For ZrPtSi (Pnma), the thickness of a film with (001) faces is varied until the surface energy comes within 0.010 J/m² of 2.255 J/m², with each setting calculated in Quantum ESPRESSO at the PBE level. The available settings are limited to 3.8, 7.6, 11.4 and 15.2 Å, and no runs are possible at other values.

The initial setting is 3.8 Å, for which the calculation gives 2.058 J/m². Because the first run was placed at the end of the available range and its value was too low, the search is restricted to the settings on one side. The next run uses 7.6 Å, and 2.261 J/m² is obtained. This result is accepted as within the tolerance, and the search is concluded.